# Crystals of 5 elements: locating a crystal by its band gap

Which of these 12 crystals of 5 elements reaches a band gap of 2.991 eV, to within 0.100 eV? Candidates were calculated one by one, PBE in VASP.

Known mean nearest-neighbour distances from earlier calculations, per candidate:

```
candidate            mean nearest-neighbour distance (Å)
LiZrTiBiO6 (Cm)                                     1.95
SrEuZrHfO6 (F-43m)                                  2.24
MgSiGeSnN4 (P1)                                     1.90
AlGa2In2Sb2As3 (Cm)                                 2.57
Zn2Cd2HgSe3S2 (Cm)                                  2.50
HfCoRh2Ir3As4 (Pm)                                  2.45
Al3Ga3In2As6N2 (C2)                                 2.23
Be2TlBO3F2 (R32)                                    1.63
Y4Sc2AlInN8 (Pm)                                    2.29
BaSrLi2B6S12 (P1)                                   1.98
Ta4NbWCN5 (Pm)                                      2.08
CaH2CClO3 (C2/m)                                    1.42
```

Among crystals of 5 elements, a larger mean nearest-neighbour distance has mostly gone with a smaller band gap in earlier results, so the search uses that. The calculated band gap of Be2TlBO3F2, the first candidate, is 4.569 eV. Too high. Moving to a larger mean nearest-neighbour distance, I ran LiZrTiBiO6 (mean nearest-neighbour distance 1.95 Å) and got 3.030 eV. This crystal meets the target within the tolerance. Total: two runs.